### Worked problem: a target minimum direct gap among crystals that contain beryllium

Using mBJ in VASP, candidates among 12 crystals that contain beryllium are calculated one by one until one has a minimum direct gap within 0.3 eV of 7.5 eV. The crystal structures were relaxed beforehand with another method, PBEsol.

Known in advance is the mean atomic mass of every candidate:

```
candidate          mean atomic mass (u)
Zn2BeHgTe4 (Pm)                   106.3
ZnBeTeSe (P3m1)                    70.2
BeO (P4_2/mnm)                     12.5
ZnBe2Cd3Se6 (P1)                   74.5
BeCdF4 (Cmmm)                      32.9
ZnBe2Cd3O6 (P1)                    43.1
ZnBe2Cd3Te6 (P1)                   98.9
CsBe2BO3F2 (R32)                   27.5
ZnBe3Se2S2 (P3m1)                  39.3
ZnBe3Te4 (R3m)                     75.4
LiBeAs (P4/nmm)                    30.3
ZnBeO2 (I-42d)                     26.6
```

For crystals that contain beryllium, earlier results suggest that a higher mean atomic mass mostly comes with a smaller minimum direct gap. The candidates are picked with this in mind. The search begins with BeO, which gives 9.3 eV. That is too high, so a crystal with a higher mean atomic mass comes next: BeCdF4, with a mean atomic mass of 32.9 u. It gives 7.6 eV. Since this result meets the target within the tolerance, this crystal is the answer.